# Finding the pressure that gives ZrSi2O6 (C222) a desired lattice parameter b

Calculations with r2SCAN in VASP are used to determine the pressure at which ZrSi2O6 (C222) reaches a lattice parameter b of 9.622 Å, allowing a deviation of 0.020 Å. Calculations are available only at 0, 1.5, 3, 4.5 and 6 GPa, so the answer can be given only in terms of these settings.

The search begins at 0 GPa, where the calculation yields 9.916 Å. It is established that pressure usually shortens the lattice parameters. As the value found up to this point is too high, the search continued at 1.5 GPa, where the calculation gave 9.850 Å. Drawing a straight line through the two most recent runs places the target at roughly 6.7 GPa, so the next run is made at the nearest available setting, 6 GPa, and gives 9.614 Å. With this value inside the tolerance, the search is complete, having taken three runs in total.